### Which biaxial strain in the (001) plane yields the wanted volume per atom for Cu4O3 (I4_1/amd)

Runs with LDA in GPAW 26.7.0 search for the biaxial strain in the (001) plane that brings the volume per atom of Cu4O3 (I4_1/amd) to 11.64 Å³, within 0.02 Å³. At 0, +1.2, +2.4 and +3.6 % a run is possible, and at no other setting.

Starting at 0 % yields 11.39 Å³. The value so far is too low. Since stretching a crystal usually gives it more volume, the next setting is +1.2 %. It gives 11.51 Å³.

The last two results, joined by a straight line, point to about +2.5 %. At +2.4 %, the closest setting, the value is 11.63 Å³. This lies within the tolerance. Done in three runs.